A target band gap among crystals that contain germanium

We look for a band gap of 0.839 eV, within 0.090 eV, among 13 crystals that contain germanium. The candidates are calculated one after the other with SCAN, run in GPAW.

We start from values found in earlier calculations. The following table gives the mean nearest-neighbour distance for each candidate.

| candidate | mean nearest-neighbour distance (Å) |
|---|---|
| TaGe (P6_3/mmc) | 2.52 |
| Fe6SiGeSn (P-6) | 2.39 |
| Si6GeSn (P-42m) | 2.40 |
| LiAg2Ge (Heusler) | 2.74 |
| Be2SiGeP4 (I-4) | 2.20 |
| GeO2 (P4_2/mnm) | 1.88 |
| GeSnTe2 (P4/mmm) | 3.07 |
| GeO2 (P4_12_12) | 1.76 |
| Au2GeS3 (Cc) | 2.26 |
| GeC (zinc blende) | 1.98 |
| Zn3Ge3B2C2 (P-6m2) | 2.08 |
| VRuGe (P-6m2) | 2.52 |
| SiGe (P6_3mc) | 2.39 |

Earlier results for crystals that contain germanium show that those with a larger mean nearest-neighbour distance mostly have a smaller band gap. We use this to guide the choice.

We begin with GeSnTe2. Its band gap comes out as 0.000 eV. The result falls short of the target. So we look for a smaller mean nearest-neighbour distance and take TaGe, with 2.52 Å. Its result is 0.000 eV. The value is below the target. We therefore choose Be2SiGeP4, which has a smaller mean nearest-neighbour distance of 2.20 Å, and obtain 1.094 eV. From the last two points, a straight line gives a mean nearest-neighbour distance of about 2.27 Å for the target. We pick Au2GeS3, whose mean nearest-neighbour distance of 2.26 Å is nearest, and obtain 0.826 eV. This is within the tolerance of the target, so this crystal is the one we were looking for.